Using UPET with PET-OMat-S, we search for the biaxial strain in the (100) plane at which the mean nearest-neighbour distance of TaWN2 (Pmm2) comes to 2.224 Å within 0.002 Å. Runs can be carried out at -3, -1.5, 0, +1.5 and +3 % but not in between or beyond these settings.

Our first run is at -1.5 % and gives 2.207 Å. So far the value is too low. Since stretching a crystal usually moves its atoms apart, the next run moves to the side that this points to, with +1.5 %, and gives 2.223 Å. This meets the tolerance, and the search ends here, having taken two runs in total.